## Which of the crystals of three elements has the minimum direct gap we want

We're looking through 9 crystals of three elements for a minimum direct gap of 3.723 eV, with a tolerance of 0.100 eV. The minimum direct gap of each candidate is calculated with PBEsol in GPAW as we go.

Here is the formation energy for every candidate, taken from earlier calculations:

| candidate | structure | formation energy (eV/atom) |
|---|---|---|
| BeSiN2 | P3m1 | -1.1367 |
| BaAg2S2 | P-3m1 | -0.8963 |
| Al6AsP5 | P3m1 | -0.5490 |
| ZnGa2S4 | Cccm | -0.4672 |
| Be2SeS | I-42d | -0.9512 |
| ScTaO4 | I4_1md | -3.2210 |
| ZrHfO4 | P2_1/c | -3.4918 |
| Ca6HfO8 | Fm-3m | -3.1494 |
| GaBAs2 | R3m | 0.0586 |

Because earlier results for crystals of three elements show a higher formation energy mostly paired with a smaller minimum direct gap, the formation energy guides which candidate to try.

Our first calculation is for ScTaO4, which comes to 3.497 eV.

The result lies below the target. The next candidate therefore has a lower formation energy, namely ZrHfO4 at -3.4918 eV/atom, and gives 3.684 eV.

So this is the crystal we were looking for.